I wanted to know at which biaxial strain in the (0001) plane the maximum zone-centre phonon frequency without LO shift of ZnHgS2 (R3m) would come to 297 cm⁻¹, within 1 cm⁻¹. This was worked out with PET-OMat-S calculations in UPET. Calculations could be done only for the settings 0, +1, +2 and +3 %, and no values between or beyond these were available.

A first run was made at 0 %. It gave 306 cm⁻¹.

The value from the first run was too high, and that run had been made at one end of the range of settings. This left only settings on one side, and of these +2 % was run next, giving 300 cm⁻¹.

A straight line through the last two runs reached the target at about +3.0 %. The nearest available setting was +3 %, which gave 297 cm⁻¹.

This result was close enough to the target of 297 cm⁻¹, and the search was stopped after three runs.